The question was at which thickness of a film with (11-20) faces the band gap of CdTe (wurtzite) reached 2.20 eV, within 0.04 eV. I answered it with calculations using PBEsol in GPAW 26.7.0. The geometries came from an earlier relaxation with PBE. The calculations could only be run at 4.7, 7, 9.4 and 11.7 Å.

My first run was at 7 Å. It gave 1.72 eV. The value was below the target, but a single run gave no direction, so I tried 11.7 Å as well. That gave 1.35 eV. The result moved the wrong way, so the next setting was 4.7 Å, on the opposite side. It gave 2.20 eV. With that run inside the tolerance, the search was complete after three runs.